The formation energy of crystals of three elements and the choice of a crystal

Among 12 crystals of three elements, one with a formation energy of −0.47 eV/atom, within 0.10 eV/atom, is sought. Candidates are calculated one at a time with PBE in CP2K 2026.2.

For each candidate the mean nearest-neighbour distance is known from earlier calculations and appears in the following table.

\begin{tabular}{lrr}
\hline
candidate & structure & mean nearest-neighbour distance (Å) \\
\hline
Cd2SeS & R-3m & 2.797 \\
NaAlGe & P4/nmm & 2.816 \\
Si3Ge2C & P3m1 & 2.166 \\
GaIn4N5 & R-3m & 2.310 \\
HfRu2Ge & P4/mmm & 2.707 \\
YTaC2 & R-3m & 2.310 \\
HfSiO4 & Pmc2\_1 & 1.730 \\
LiAg2Pb & Heusler & 2.989 \\
NbMoO5 & Amm2 & 1.905 \\
HfWO5 & Pmn2\_1 & 1.888 \\
Sc5Al2As7 & C2/m & 2.678 \\
LiBiO2 & R-3m & 2.402 \\
\hline
\end{tabular}

The choice is guided by earlier results for crystals of three elements, in which the formation energy is mostly higher where the mean nearest-neighbour distance is larger.

First, Sc5Al2As7 is calculated, giving −1.01 eV/atom. Since the result is too low, NaAlGe is taken next, with its larger mean nearest-neighbour distance of 2.816 Å. It gives −0.19 eV/atom. A straight line through the two latest results suggests a mean nearest-neighbour distance near 2.769 Å. The remaining crystal closest to it is Cd2SeS (2.797 Å), with a result of −0.48 eV/atom. The result meets the target of −0.47 eV/atom within the tolerance, so this is the crystal sought.